Calculations with PBEsol in Quantum ESPRESSO 7.5 are carried out at several values of the pressure until the density of Al6AsP5 (P3m1) lies within 0.004 g/cm³ of 2.689 g/cm³. The available runs are limited to the settings 0, 1, 2 and 3 GPa.

The initial run is made at 0 GPa and gives 2.603 g/cm³.
The last value was too low, and pressure raises the density. Accordingly, 2 GPa is tried next and yields 2.663 g/cm³.
Linear estimation from the last two runs suggests 2.9 GPa. Taking the nearest available setting, 3 GPa, one obtains 2.691 g/cm³.
This falls within the tolerance of the target, so the search ends.